## Adjustment of the strain along [110] under uniaxial stress to reach a chosen band gap for SrSnO3 (I4/mcm)

At what strain along [110] under uniaxial stress does the band gap of SrSnO3 (I4/mcm) reach 2.007 eV, to within 0.010 eV? This is answered with a series of vdW-DF2 calculations in SIESTA. The geometries used here were obtained from an earlier relaxation with HSE06. No intermediate settings are available, as runs are limited to -3.6, -2.4, -1.2 and 0 %.

We start at −1.2 %, which gives 1.845 eV.

This is too low, and one run does not show which way to go, so a second run is made at −3.6 %. It gives 2.001 eV. The run at −3.6 % gives 2.001 eV, which is close enough to 2.007 eV. In total, two runs were needed.